Using VASP with r2SCAN, the search determines the strain along [110] under uniaxial stress at which the density of PbTiO3 (P4mm) equals 7.661 g/cm³, within a tolerance of 0.008 g/cm³. Calculations are limited to a fixed set of settings, namely -0.75, 0, +0.75 and +1.5 %.

The search begins at 0 %, where the calculation gives 7.722 g/cm³.

This is too high, and a single run does not show which way the setting should move, so a second run follows at +1.5 %. It gives 7.817 g/cm³.

A straight line through the last two runs reaches the target at about −0.96 %. The nearest available setting is −0.75 %, which gives 7.662 g/cm³.

With this, the target of 7.661 g/cm³ is met within the tolerance, and no further runs are needed.